Biaxial strain in the (001) plane as a control of the mean nearest-neighbour distance in Si3Ge2SnN8 (Pm)

The aim is the biaxial strain in the (001) plane that brings the mean nearest-neighbour distance of Si3Ge2SnN8 (Pm) to 1.7947 Å within 0.0004 Å. The calculations use PBEsol in VASP. Calculations are available only at 0, +1.2, +2.4 and +3.6 %.

The first run, at 0 %, gives 1.7866 Å. It is known that stretching a crystal usually moves its atoms apart. As the result was too low, the search moved to +2.4 % and obtained 1.7911 Å. The linear estimate from the last two runs places the target near +4.3 %. We run at +3.6 %, the closest available setting, and obtain 1.7949 Å. The target of 1.7947 Å is thus met within the tolerance, and the search stops here.